For Hf3Ta2N5 (C2/m), we look for the biaxial strain in the (001) plane giving a volume per atom of 11.35 Å³, accepting results within 0.03 Å³. The calculations use r2SCAN in VASP. The workflow supports runs at the following settings only: 0, +1.2, +2.4 and +3.6 %.

We start at 0 %, which gives 11.18 Å³. Because stretching a crystal usually gives it more volume and the current value is too low, the workflow selects +1.2 % as the next setting. It returns 11.36 Å³. With this value inside the tolerance, the workflow finishes. For reference, interpolating between runs places exactly 11.35 Å³ at around +1.13 %.